**Searching crystals that contain cadmium for a given bulk modulus**

We look among 11 crystals that contain cadmium for one whose bulk modulus is 68.2 GPa, to within 1.0 GPa. Each candidate is calculated separately with PBEsol in the unnamed code. Earlier calculations give the mean nearest-neighbour distance for each candidate, as follows.

```
candidate,mean nearest-neighbour distance (Å)
ZnCdSi2As4 (I-4),2.40
In2CdS4 (spinel),2.55
Zn3Be2CdTe6 (P1),2.51
ZnCdSe2 (R3m),2.49
Cd5S4O (I-4m2),2.43
Cd2TeSe (P2),2.69
ZnCdO2 (P3m1),2.03
Cd2SiGeAs4 (I-4),2.44
Ga2CdO4 (I-4),1.89
Cd4TeSe2S (P3m1),2.62
Zn5CdTe5Se (P3m1),2.60
```

Earlier results on crystals that contain cadmium link the two properties. Where the mean nearest-neighbour distance is larger, the bulk modulus is mostly lower, and this guides which candidate to try.

The first run, for Cd2TeSe, gives 37.2 GPa. The result is below the target, so we move to a smaller mean nearest-neighbour distance. ZnCdSi2As4 has 2.40 Å and gives 70.8 GPa. Join the last two results with a straight line and the target falls at a mean nearest-neighbour distance near 2.42 Å. We take Cd5S4O, with 2.43 Å, and get 67.7 GPa. That settles it. This crystal is the one looked for.